Which biaxial strain in the (010) plane gives ScAlO3 (Pnma) the band gap we want

I ran LDA in Quantum ESPRESSO 7.5 to find the biaxial strain in the (010) plane at which ScAlO3 (Pnma) reaches a band gap of 4.838 eV. The tolerance was 0.030 eV. The crystal structures had been relaxed beforehand with PBEsol, a different method from the one used here. The runs are limited to -1.5, -0.75, 0, +0.75 and +1.5 %.

Starting at 0 %, I got 4.587 eV.

That lies below the target. A second run at +1.5 % was needed to find the direction. It gives 4.335 eV.

From the last two runs, a linear estimate gives about -1.49 %. The closest available choice is -1.5 %. The result there is 4.835 eV.

That is within the tolerance, so the search stops here.